# Screening crystals of two elements by effective hole mass

Find one of 12 crystals of two elements whose effective hole mass is 0.24 mₑ, within 0.06 mₑ. You compute the candidates one after another using LDA in the unnamed plane-wave code.

Earlier calculations give the minimum direct gap for every candidate. We collect these values in the following table.

```
candidate  structure  minimum direct gap (eV)
WSe2        P6_3/mmc                    1.614
SiC           P6_3mc                    2.816
SnS2           I-42d                    1.420
Si7Ge3            Cm                    0.796
Li2O           Pn-3m                    3.361
WS2              R3m                    1.975
ZnO         wurtzite                    0.801
Cu2O           Pn-3m                    0.707
GaS             R-3m                    1.500
BN          wurtzite                    8.285
CaF2        fluorite                    7.653
WO3           P6/mmm                    1.362
```

The choice follows a trend from earlier results for crystals of two elements. Where the minimum direct gap is larger, the effective hole mass is mostly larger as well.

First you compute ZnO and get 0.44 mₑ. Too high, so you choose Cu2O, whose minimum direct gap is smaller at 0.707 eV. The calculation gives 0.28 mₑ. That matches the target of 0.24 mₑ, and the search ends after two runs.